Aim of this series: the volume per atom giving VN (rock salt) a pressure of 4.9 GPa within 2.0 GPa, found from runs with PBE in the unnamed code. We could run the calculations at 8.49, 8.715, 8.717, 8.72 and 9.156 Å³, and at no other settings.

First run at 8.72 Å³: 0.0 GPa. Since the value was too low and a smaller volume means a higher pressure, the setting was moved to 8.717 Å³. That run gave 0.2 GPa. Fitting a straight line to the last two runs gave about 8.646 Å³. The closest setting on hand, 8.715 Å³, was run next and gave 0.3 GPa. Still short of the target after a step in the right direction, so the setting was moved on to 8.49 Å³. Result: 9.0 GPa. No setting met the target of 4.9 GPa. The neighbouring settings 8.49 Å³ and 8.715 Å³ bracketed it, but neither result was within the tolerance. The closest was 8.49 Å³, with 9.0 GPa. A straight line between the two results reached the target at about 8.596 Å³.

The table below records every run, in the order in which it was carried out.

| volume per atom (Å³) | pressure (GPa) |
|---|---|
| 8.72 | 0.0 |
| 8.717 | 0.2 |
| 8.715 | 0.3 |
| 8.49 | 9.0 |